Which of 9 sheets that contain aluminium has an ionisation energy of 11.2 eV, within 0.1 eV? The candidates were calculated one at a time with r2SCAN in the unnamed code to answer this. The following table gathers the band gap of the candidates, taken from earlier calculations.

<table>
<tr><th>candidate</th><th>band gap (eV)</th></tr>
<tr><td>GaAl3N4</td><td>3.34</td></tr>
<tr><td>MgAl2H8</td><td>5.38</td></tr>
<tr><td>Al6Se5S</td><td>2.29</td></tr>
<tr><td>AlN</td><td>3.46</td></tr>
<tr><td>GaAlN2</td><td>3.19</td></tr>
<tr><td>Al7GaTe2Se2S4</td><td>1.83</td></tr>
<tr><td>Ga3AlN4</td><td>3.00</td></tr>
<tr><td>AlCl3</td><td>6.31</td></tr>
<tr><td>AlF3</td><td>9.79</td></tr>
</table>

The choice of candidates was guided by a trend seen earlier for sheets that contain aluminium: where the band gap is larger, the ionisation energy is mostly higher as well.

The first candidate is GaAl3N4, whose ionisation energy comes out as 5.5 eV. To raise the value, the search moves to a larger band gap and takes AlF3 (9.79 eV), which gives 11.2 eV. That matches 11.2 eV within the tolerance, so this crystal is the one being looked for.